Calculations with PBE in VASP determine at which pressure the lattice parameter a of MgGa2SiO6 (P-6m2) reaches 3.183 Å within 0.001 Å. Computations were restricted to 0, 1.5, 3 and 4.5 GPa.

Starting at 1.5 GPa, the result is 3.185 Å.

3 GPa is chosen next because the value is too high and pressure usually shortens the lattice parameters. It gives 3.179 Å.

The search ends without a match: 1.5 GPa and 3 GPa are adjacent settings whose results bracket 3.183 Å, but both lie outside the tolerance. 1.5 GPa comes closest, at 3.185 Å, and a straight line between the two results meets the target near 2.0 GPa.